The search covers 8 crystals of space group Cmmm and seeks a maximum zone-centre phonon frequency without LO shift of 795 cm⁻¹, within 20 cm⁻¹, using PBEsol in VASP for one candidate after another. The following table gives the volume per atom of each candidate from earlier calculations.

```json
[
  {"candidate": "AlAuF4", "volume per atom (Å³)": 14.201},
  {"candidate": "ZrHf2TiO8", "volume per atom (Å³)": 11.923},
  {"candidate": "TiIrO4", "volume per atom (Å³)": 10.576},
  {"candidate": "AlW", "volume per atom (Å³)": 15.087},
  {"candidate": "MgW", "volume per atom (Å³)": 16.655},
  {"candidate": "CaCoF4", "volume per atom (Å³)": 13.450},
  {"candidate": "Mg3CdF8", "volume per atom (Å³)": 11.972},
  {"candidate": "RuGeO4", "volume per atom (Å³)": 10.003}
]
```

In earlier results for crystals of space group Cmmm, the maximum zone-centre phonon frequency without LO shift is mostly lower when the volume per atom is larger. The candidates are chosen with this in mind. The first candidate is AlW. Its maximum zone-centre phonon frequency without LO shift is 357 cm⁻¹. That is too low, so the next candidate has a smaller volume per atom: RuGeO4, with a volume per atom of 10.003 Å³. It gives 780 cm⁻¹. This crystal is the one the search looks for, so the search stops here.